### Picking a crystal by its minimum direct gap among crystals that contain zinc

Take 10 crystals that contain zinc. We're looking for a minimum direct gap of 3.0 eV, to within 0.1 eV. We compute one candidate at a time, with r2SCAN+rVV10 in VASP. The structures weren't relaxed with the same method. That was done beforehand with r2SCAN. First, the mean atomic mass. We already have it for all of them:

| candidate | structure | mean atomic mass (u) |
|---|---|---|
| ZnS | P6_3mc | 48.7 |
| Zn2PbTe2Se | Cm | 112.0 |
| MgZn2CdO4 | Amm2 | 41.4 |
| ZnO2 | Pa-3 | 32.5 |
| ZnCdSe2 | P-4m2 | 83.9 |
| ZnAl4CdSe8 | C2 | 65.5 |
| ZnSiO3 | Imm2 | 28.3 |
| Li2ZnSnS4 | I-4 | 40.8 |
| ZnCd2HgSe4 | P3m1 | 100.8 |
| Zn3P2 | Ia-3 | 51.6 |

Earlier results for crystals that contain zinc show a pattern. Those with a higher mean atomic mass mostly have a smaller minimum direct gap. We use that to pick the next candidate.

For ZnS, the minimum direct gap is 2.7 eV. That's our starting point.

Too low. So next we want a lower mean atomic mass. That's Li2ZnSnS4, at 40.8 u. It gives 2.7 eV.

Below target. Next is ZnO2, whose mean atomic mass is lower, at 32.5 u. We get 2.9 eV.

This crystal fits. The search ends here.